Crystals that contain aluminium: search for a given elastic constant C11

To find which of 11 crystals that contain aluminium reaches an elastic constant C11 of 122.98 GPa within 9.00 GPa, we ran LDA calculations in CP2K, one candidate at a time. Each candidate's formation energy had been calculated earlier. These values are given below.

```
candidate          structure  formation energy (eV/atom)
Al2InBiAs2              P3m1                     −0.1840
Al2GaAs2P               P3m1                     −0.4804
AlAs                wurtzite                     −0.4958
AlGaInN3                P3m1                     −0.8319
AlGaO3      cubic perovskite                     −1.8561
CaAl2            cubic Laves                     −0.3738
AlIn2Sb2As              P3m1                     −0.1720
Al3BiSbAs               P3m1                     −0.1845
Al3AsP2                 P3m1                     −0.5847
Al3SbAs2                P3m1                     −0.3647
Al2HgTe4               P-42m                     −0.3765
```

Earlier results for crystals that contain aluminium showed that those with a higher formation energy mostly have a lower elastic constant C11. This guided the choice of candidates. We started with Al3BiSbAs, which gave 103.99 GPa. This was too low, so a crystal with a lower formation energy came next: CaAl2, whose formation energy is −0.3738 eV/atom. It gave 120.56 GPa. That matched the target of 122.98 GPa, and no further crystals were checked.